**Choosing thickness of a film with (111) faces to set the ionisation energy of BaCl2 (fluorite)**

Using PBE0@PBE in GPAW, I look for the thickness of a film with (111) faces at which BaCl2 (fluorite) reaches an ionisation energy of 8.409 eV, within 0.005 eV. Structures had been relaxed with PBE prior to these runs. Runs are available at 4.3, 8.5, 12.8 and 17.1 Å and at no other settings.

Run one, at 8.5 Å: 8.480 eV. This is too high. A single run does not tell me the direction, so I add a run at 12.8 Å and get 8.507 eV. That moved away from the target. The next run is on the other side, at 4.3 Å, and gives 8.411 eV. This result lies within the tolerance of the target, and I stop after three runs.

All runs from this brief appear below in the order in which they were made.

```
thickness (Å)  ionisation energy (eV)
8.5                             8.480
12.8                            8.507
4.3                             8.411
```